The aim is to find the biaxial strain in the (001) plane that gives Al2B3N5 (Cm) a band gap of 2.329 eV, to within 0.020 eV. We run calculations with PW91 in SIESTA 5.4.2 to find it. The relaxation of the structures was done beforehand, with PBE. Only the following settings are possible for the runs: -4.5, -3, -1.5 and 0 %.

We start at 0 %. The result is 2.523 eV. The search started at one end of the range, and the result was too high. That leaves only the settings on one side. I chose −3 % for the next run. The result was 2.330 eV. This is within the tolerance of the target, so the search ends.